Calculations with LDA in GPAW were used to determine the biaxial strain in the (0001) plane at which WMoS4 (P-6m2) attains a minimum direct gap of 1.94 eV, within 0.03 eV. For the geometries, we relied on an earlier relaxation with PBE+D3(BJ). Within this study, runs can be made at -3, -1.5, 0, +1.5 and +3 % and at no other setting.

At 0 %, the initial calculation yields 1.55 eV. A second run at -1.5 %, made because the first value was too low and the direction not yet known, yields 1.73 eV. A straight line through the last two runs reaches the target at about -3.2 %. The nearest available setting, -3 %, gives 1.92 eV. This lies within the tolerance, and the search for 1.94 eV ended after three runs.